## Ionisation energy as a selection criterion within sheets that contain antimony

We searched 12 sheets that contain antimony for one with an ionisation energy of 5.912 eV, to within 0.070 eV. Candidates were calculated one after the other with PBE+D3(BJ) in VASP. For each candidate, the band gap is already known from earlier calculations, as listed below.

| candidate | form | band gap (eV) |
|---|---|---|
| SbBrO | 2 layers | 1.6 |
| BiSb5Te6Se3 | single layer | 0.7 |
| BiSbTeSe2 | parallel, Se over Te | 0.6 |
| AgSbBr4 | single layer | 1.4 |
| BiSbTe3 | turned 180°, Te over a deeper Te | 0.5 |
| BiSbCl6 | single layer | 2.9 |
| SbAsI6 | 2 layers | 2.0 |
| SbBr3 | single layer | 2.5 |
| CdSbSe3 | single layer | 0.9 |
| SbAsTe2S | single layer | 0.8 |
| Sb2SeSI2 | single layer | 1.7 |
| MgSbSe3 | 2 layers | 1.0 |

In earlier results for sheets that contain antimony, the band gap and the ionisation energy mostly rise together, so that a larger band gap goes with a higher ionisation energy. We use this to pick candidates.

The first candidate is BiSbTe3, whose ionisation energy comes out as 4.817 eV. The value lies below the target. A crystal with a larger band gap is therefore next: SbBrO, whose band gap is 1.6 eV. It gives 6.608 eV. This is too high, so the next candidate should have a smaller band gap. We chose CdSbSe3, with a band gap of 0.9 eV, which gives 5.708 eV. From the last two results, a straight line suggests a band gap of about 1.1 eV. The nearest candidate still available is MgSbSe3, with 1.0 eV, and its result is 5.913 eV. MgSbSe3 meets the target with 5.913 eV, after four runs.